Calculations with PET-MAD-S 1.6 in UPET 0.3.1, carried out for one candidate at a time, are used to find which of 14 crystals of space group P3m1 that contain phosphorus has a transverse speed of sound of 2.510 km/s within 0.050 km/s.

The volume per atom of every candidate is known from earlier calculations and is given in the following table.

| candidate | volume per atom (Å³) |
|---|---|
| Ga4SbAs2P | 23.605 |
| GaIn2BiP2 | 27.596 |
| Ga2InP3 | 22.034 |
| In6AsP5 | 26.147 |
| Al3AsP2 | 21.299 |
| Al3In3Sb5P | 30.531 |
| Ga6Sb3AsP2 | 24.869 |
| AlGa2SbP2 | 23.025 |
| GaIn2As2P | 25.647 |
| Al2InAsP2 | 23.005 |
| AlInSbP | 27.196 |
| GaInP2 | 22.949 |
| Ga3P2N | 17.152 |
| Al6SbAs3P2 | 23.128 |

Among crystals of space group P3m1 that contain phosphorus, a larger volume per atom has in earlier results mostly gone together with a lower transverse speed of sound, and the selection follows this relation.

Al2InAsP2 is taken first and gives 3.161 km/s.

Since the result is too high, AlInSbP is chosen next for its larger volume per atom (27.196 Å³). Its calculation yields 2.511 km/s.

The result matches the target of 2.510 km/s within the tolerance, so this is the crystal that was looked for.